### Dependence of the volume per atom of Si13Ge (Cm) on biaxial strain in the (001) plane

The target is a volume per atom of 19.9 Å³ for Si13Ge (Cm), to within 0.1 Å³. The setting varied is biaxial strain in the (001) plane, and each run uses Tersoff in LAMMPS. Calculations are available only at the following settings: -4.5, -3, -1.5 and 0 %.

At 0 %, the starting point, the result is 20.2 Å³. It is known that stretching a crystal usually gives it more volume. With the current value too high, the next run uses -3 % and yields 19.5 Å³. On a straight line through the previous two results the target falls at about -1.3 %. Running at -1.5 %, the nearest setting, gives 19.9 Å³. The search is complete after three runs, since the result lies within the tolerance.